## On finding a specified elastic constant C12 among crystals of three elements

Calculations with revPBE+D3(BJ) in CP2K are used to find, among 11 crystals of three elements, one with an elastic constant C12 of 23.14 GPa within 1.00 GPa. Each calculation treats a single candidate. The volume per atom of each candidate is known from earlier calculations and is listed in the following table.

| candidate | volume per atom (Å³) |
|---|---|
| In2SbP (R3m) | 29.915 |
| TlPbBr3 (cubic perovskite) | 40.206 |
| InAlSb2 (P-4m2) | 31.331 |
| RbPbBr3 (cubic perovskite) | 41.668 |
| Zn2SeS (P-4m2) | 20.725 |
| AlBSb2 (P-4m2) | 22.837 |
| Cd2SeS (P-4m2) | 26.613 |
| CsPbBr3 (cubic perovskite) | 42.396 |
| KPbBr3 (cubic perovskite) | 41.173 |
| Al2AsP (R3m) | 20.898 |
| AlIn2As3 (P3m1) | 26.067 |

Within crystals of three elements, those with a larger volume per atom have in earlier results mostly shown a lower elastic constant C12. The next candidate is chosen with this in mind.

For Cd2SeS, the first candidate, the calculation gives 35.66 GPa.

The result exceeds the target. The next candidate is therefore InAlSb2, whose volume per atom is larger at 31.331 Å³. Its result is 22.84 GPa.

The crystal sought has thereby been found, after two runs in total.